Among crystals of space group P6_3/mmc, a crystal with a given maximum zone-centre phonon frequency without LO shift

Among 14 crystals of space group P6_3/mmc, the aim is to find one with a maximum zone-centre phonon frequency without LO shift of 328.81 cm⁻¹, within 20.00 cm⁻¹, by calculating the maximum zone-centre phonon frequency without LO shift with MACE-MPA-0 in MACE for one candidate after another.

The table below summarises the mean nearest-neighbour distance of the candidates, known from earlier calculations.

| candidate | mean nearest-neighbour distance (Å) |
|---|---|
| NaGaO2 | 2.06 |
| AlInCu2O5 | 1.97 |
| LiAuGe | 2.70 |
| Co | 2.48 |
| Ta3C2 | 2.16 |
| HfMnSi | 2.57 |
| TiCrN2 | 2.08 |
| Mn3Si | 2.47 |
| Na3As | 2.97 |
| Zr4AlC3 | 2.39 |
| Ti2TaC2 | 2.12 |
| BaSnS3 | 2.76 |
| Ti2AlB | 2.36 |
| WMoN2 | 2.16 |

Earlier results for crystals of space group P6_3/mmc show that those with a larger mean nearest-neighbour distance mostly have a lower maximum zone-centre phonon frequency without LO shift, which guides the choice among these candidates.

The search starts with AlInCu2O5, which gives 527.01 cm⁻¹. That is too high, so a crystal with a larger mean nearest-neighbour distance comes next: Zr4AlC3, whose mean nearest-neighbour distance is 2.39 Å. It gives 623.13 cm⁻¹. Contrary to the rule of thumb, Zr4AlC3 moved the result away from the target. The mean nearest-neighbour distance therefore does not decide everything, and the search continues. Next, because the value is too high, comes Na3As, whose mean nearest-neighbour distance of 2.97 Å is larger. Its result is 206.17 cm⁻¹. Taking a straight line through the last two results, a mean nearest-neighbour distance of about 2.80 Å should meet the target. This makes BaSnS3, at 2.76 Å, the next choice, and it gives 320.57 cm⁻¹. The crystal thus meets the target within the tolerance, and the search ended.